From a set of 11 films with (110) faces, a crystal with a minimum direct gap of 2.3 eV, allowing a deviation of 0.1 eV, is to be found. Each candidate is calculated individually in VASP at the r2SCAN level.

For each candidate, the mean nearest-neighbour distance obtained in earlier calculations is shown below.

| candidate | crystal structure | film | mean nearest-neighbour distance (Å) |
|---|---|---|---|
| BeS(110) | zinc blende | 15.5 Å | 2.0786 |
| CdS(110) | zinc blende | 12.4 Å | 2.5032 |
| LiMgAs(110) | half-Heusler | 6.6 Å | 2.6049 |
| MgO(110) | rock salt | 8.8 Å | 2.0259 |
| GaCuSe2(110) | I-42d | 4.0 Å | 2.3405 |
| CaC2(110) | I4/mmm | 16.2 Å | 1.6953 |
| PbS(110) | rock salt | 12.5 Å | 2.7599 |
| SiGeO4(110) | C222_1 | 14.9 Å | 1.6377 |
| LaSO(110) | Cmce | 10.9 Å | 2.2162 |
| Rb2SiF6(110) | Fm-3m | 12.2 Å | 1.9680 |
| MgGeP2(110) | I-42d | 6.1 Å | 2.3268 |

In earlier results for films with (110) faces, the minimum direct gap is mostly smaller when the mean nearest-neighbour distance is larger. The selection of candidates is based on this.

A first calculation is made for BeS(110), yielding 3.8 eV. The last result exceeds the target. A candidate with a larger mean nearest-neighbour distance is therefore calculated: MgGeP2(110) (2.3268 Å), which yields 0.8 eV. Drawing a straight line through the last two points, the target should sit near a mean nearest-neighbour distance of 2.2027 Å. LaSO(110) is nearest among those left, with 2.2162 Å, and comes out at 2.3 eV. The search ends here, since this crystal reaches the target of 2.3 eV within the tolerance after three runs.